Strain along [0001] under uniaxial stress required for a target transverse strain in SnC (P6_3mc)

Calculations with PET-OMat-S in UPET determine the strain along [0001] under uniaxial stress at which SnC (P6_3mc) has a transverse strain of −0.10 %, to within 0.02 %. The available settings are limited to -1.6, -0.8, +0.8 and +1.6 %.

Starting at −1.6 %, the calculation gives 0.25 %.

The result so far is too high, and a crystal that is stretched in one direction usually shrinks across it. This points to −0.8 %, which gives 0.12 %.

A straight line through the last two runs reaches the target at about +0.55 %. The nearest available setting, +0.8 %, gives −0.11 %.

This meets the target of −0.10 % within tolerance, so no further runs are needed.